# Searching among crystals that contain erbium for a target mean nearest-neighbour distance

To find the crystal among 14 crystals that contain erbium whose mean nearest-neighbour distance is 2.0560 Å, within 0.0500 Å, the candidates were calculated one by one with UPET 0.3.1 at the PET-OMat-S level.

For each candidate, the mean atomic mass is already known, as shown in the table below.

| candidate | mean atomic mass (u) |
|---|---|
| ErZn (CsCl type) | 116.3 |
| ErNiSb (half-Heusler) | 115.9 |
| LiErHg2 (Heusler) | 143.8 |
| ErYInCd (F-43m) | 120.8 |
| ErNi4Re (F-43m) | 98.0 |
| ErPt4Re (F-43m) | 189.0 |
| ErTiC4 (Pmmm) | 43.9 |
| ErTlSe2 (R-3m) | 132.4 |
| ErTaO4 (I-4m2) | 68.7 |
| Er2H2C (I-4m2) | 69.7 |
| Er2BiO2 (I4/mmm) | 115.1 |
| ErZrHf2 (Pmm2) | 153.9 |
| ErYGaCd (F-43m) | 109.6 |
| ErP (rock salt) | 99.1 |

For crystals that contain erbium, earlier results indicate that a higher mean atomic mass usually goes together with a larger mean nearest-neighbour distance. This helped in deciding which candidate to try.

The first candidate is Er2H2C, whose mean nearest-neighbour distance comes out as 2.1873 Å. As this is too high, a crystal with a lower mean atomic mass was needed, so ErTaO4 (mean atomic mass of 68.7 u) came next and gave 2.0246 Å. This is close enough to the target of 2.0560 Å, so this crystal is the one that was sought, found after two runs.